# Reaching a target density in CuRh2Sn (Heusler) by varying the biaxial strain in the (001) plane

The question: at which biaxial strain in the (001) plane does the density of CuRh2Sn (Heusler) reach 10.95 g/cm³, within 0.02 g/cm³? Calculations with PBEsol in SIESTA answer it. Runs are available only at 0, +1.2, +2.4 and +3.6 %.

The search starts at 0 %, which gives 11.05 g/cm³. At this point the value is too high. A known fact helps here: stretching a crystal usually lowers its density. It points the search toward +1.2 %. The value for +1.2 % is 10.96 g/cm³. This falls within the tolerance. No further runs are needed.